For Al3B5As8 (Pm) we set out to find the pressure at which its volume per atom reaches 15.74 Å³, within 0.08 Å³, by calculation with LDA in SIESTA. The set of settings we were able to run comprises 0, 2, 4 and 6 GPa and nothing else.

Our starting point was 0 GPa, where the calculation gave 16.48 Å³. Since pressure lowers the volume per atom, and the value found so far was too high, the search shifted to 2 GPa, where the result was 15.99 Å³. The value moved toward the target but did not reach it, so we pushed on to 4 GPa and obtained 15.60 Å³. With the neighbouring settings 2 GPa and 4 GPa bracketing the target of 15.74 Å³ but neither result within the tolerance, the search concluded without success. Of the two, 4 GPa came nearest, at 15.60 Å³. Linear interpolation between them gives an estimate of about 3.3 GPa.